The question was at which biaxial strain in the (001) plane the Debye temperature of BaSe (rock salt) reached 216.32 K, within 0.50 K. It was answered with PBEsol calculations in Quantum ESPRESSO. Runs were available for -2, -1, 0, +1 and +2 %, and only for these.

At 0 %, the starting point, the result was 213.69 K.
Since the result was too low and a single run gave no direction, a second run followed at −2 %. The result was 218.46 K.
A linear estimate from the last two runs put the target at about −1.1 %. The run was made at −1 %, the closest setting available, and gave 216.18 K.
The search ended here, since the result was within the tolerance.